Using VASP 6.6.1 at the PBE level, we search for the pressure at which the lattice parameter a of ZrN (rock salt) equals 4.581 Å within 0.002 Å. Calculations could be carried out only at 0, 2.5, 5 and 7.5 GPa.

An initial calculation at 0 GPa yields 4.596 Å. The current value is too high. As pressure usually shortens the lattice parameters, the appropriate next setting is 5 GPa, for which the calculation returned 4.567 Å.

A linear estimate based on the last two runs places the target near 2.6 GPa. The closest available setting is 2.5 GPa, which yields 4.581 Å. With this result inside the tolerance, the search is complete after three runs in total.